Selection by elastic constant C12 within crystals that contain nickel

The aim of this search is to find which of 11 crystals that contain nickel has an elastic constant C12 of 148 GPa, within 4 GPa. The elastic constant C12 is calculated for one candidate at a time with r2SCAN in the unnamed plane-wave code.

The candidates and their formation energies, as known from earlier calculations, are summarised below.

| candidate | formation energy (eV/atom) |
|---|---|
| GaNi5P (P4/mmm) | −0.449 |
| NiS (NiAs type) | −0.369 |
| NiPdSn2 (P-3m1) | −0.348 |
| NiCu2Pt (I4/mmm) | −0.063 |
| AlNi2Mo (Heusler) | −0.179 |
| SrTiNiAs2 (I-4m2) | −1.016 |
| TiAlNi2 (Heusler) | −0.641 |
| TaAlNiIr (P4mm) | −0.651 |
| AlNi (CsCl type) | −0.677 |
| TaNi3 (I4/mmm) | −0.340 |
| NiIr3 (P4/mmm) | 0.029 |

For crystals that contain nickel, a higher formation energy has mostly been accompanied by a higher elastic constant C12 in earlier results. This relation is used to direct the search.

The first candidate is TaAlNiIr, whose elastic constant C12 comes out as 160 GPa. Since the value exceeds the target, the next candidate was chosen with a lower formation energy. This is AlNi, at −0.677 eV/atom, and the result was 150 GPa. The target is thus met by AlNi, at 150 GPa.